## Finding the biaxial strain in the (0001) plane that gives TiAlBi2O6 (R-3) a target volume per atom

This page tracks a search for the biaxial strain in the (0001) plane that brings the volume per atom of TiAlBi2O6 (R-3) to 12.30 Å³ within 0.03 Å³, with each run done in UPET 0.3.1 at the PET-OMat-S level. Only the settings -1.2, 0, +1.2 and +2.4 % are available for runs, so the search is limited to these.

The search begins at 0 %, where the value is 11.91 Å³.

Our current value is too low. Physics points the way here: stretching a crystal usually gives it more volume. Following that, we moved to +1.2 % and obtained 12.10 Å³.

The linear estimate from the last two runs is about +2.5 %. The closest setting we can use is +2.4 %, which yields 12.32 Å³.

With that, the result sits within the tolerance of the target, and the search closes after three runs.